Which of 9 crystals that contain antimony has a mean nearest-neighbour distance of 3.074 Å, to within 0.040 Å? Candidates are calculated one after another with r2SCAN in VASP 6.6.1. The following table lists the candidates together with their mean atomic mass, which is already known.

```
candidate,mean atomic mass (u)
AlBSb2 (R3m),70
GaAlSb2 (P-4m2),85
Ca6Sb3Br2Cl (P31m),67
KHgSb (P6_3mc),120
Al6SbAs4P (C222),51
Cu3AgSb4S8 (Pm),65
CrSbO4 (Cmcm),40
Ge2BiSb3S8 (C222),70
B5SbAs2P2 (Imm2),39
```

Previous results for crystals that contain antimony suggest that the mean nearest-neighbour distance is mostly larger when the mean atomic mass is higher, and the candidates are chosen accordingly.

The first candidate is GaAlSb2, whose mean nearest-neighbour distance comes out as 2.666 Å. This lies below the target. With its higher mean atomic mass of 120 u, KHgSb is calculated next and gives 3.048 Å. This lies within the tolerance around the target of 3.074 Å, so this crystal is the one sought. The search required two runs.